The question is which of 9 films with (10-10) faces has an ionisation energy of 5.29 eV, within 0.06 eV. I calculated candidates one at a time using WC in GPAW. I used structures that had already been relaxed with PBE.

I collected the band gap of the candidates from earlier calculations in this table:

```
candidate       crystal structure             film  band gap (eV)
Na3Sb(10-10)             P6_3/mmc            4.6 Å            0.4
SiC(10-10)                 P6_3mc  5.4 Å, H-capped            3.1
GaP(10-10)               wurtzite           10.1 Å            1.4
ZnTe(10-10)              wurtzite            3.8 Å            2.3
CdSe(10-10)              wurtzite            7.6 Å            1.3
SiO2(10-10)                   R32            9.3 Å            4.4
Al6As5P(10-10)               P31m           18.1 Å            1.5
CdTe(10-10)                P3_221           13.3 Å            1.0
ZnS(10-10)               wurtzite            6.7 Å            2.3
```

Among films with (10-10) faces, a larger band gap has mostly gone with a higher ionisation energy in earlier results, so I let that guide which candidate to try. I began with ZnS(10-10) and got 6.13 eV. That is too high, so next is a crystal with a smaller band gap: Al6As5P(10-10), with 1.5 eV. It gives 5.24 eV. That matches the target of 5.29 eV within the tolerance, so this crystal is the one, found after two runs.